We look for the pressure at which PbTe (rock salt) has a change in volume per atom of -3.1 %, within 0.1 %, and run PBEsol calculations in Quantum ESPRESSO 7.5 to find it. We can run the calculations only at 0.5, 1, 1.5 and 2 GPa.

Our first run uses 0.5 GPa and returns -1.1 %. Our first run sits at an extreme setting, and its value comes out too high. Only settings on one side remain, so we try 1.5 GPa next, which gives -3.1 %. That is within the tolerance, so no further runs are needed.